We look for the biaxial strain in the (100) plane that brings the volume per atom of ZrAs2 (Pnma) to 19.81 Å³, allowing a tolerance of 0.06 Å³. The calculations use PBE in VASP. Calculations are available only at 0, +1.5, +3 and +4.5 %, so the answer has to be one of these settings.

At 0 %, the starting point, the result is 19.38 Å³.

+3 % is the next choice: the value is too low, and stretching a crystal usually gives it more volume. It yields 20.14 Å³.

The linear estimate from the last two runs is about +1.7 %. The nearest setting we can use is +1.5 %, giving 19.77 Å³.

That is close enough to 19.81 Å³, and the search stops after three runs.